The aim was to find the strain along [100] under uniaxial stress at which SiPbCl6 (C2) attained a band gap of 3.52 eV within 0.01 eV. Calculations were performed with RPBE+D3 in GPAW. Prior to these calculations, the structures were relaxed with PBE+D3(BJ). Only the settings -2.4, -1.2, 0, +1.2 and +2.4 % were available for the calculations.

At 0 %, the initial run resulted in 3.57 eV. With the value above the target and only one run available, the direction was unknown. A second run at +2.4 % gave 3.61 eV. Drawing a straight line through the last two points gave an estimate of about −3.0 %. The nearest available setting was −2.4 %, which gave 3.52 eV. This met the target of 3.52 eV within the tolerance, completing the search after three runs.

The runs were performed in the sequence given in the following table.

```
strain (%)  band gap (eV)
0                    3.57
2.4                  3.61
−2.4                 3.52
```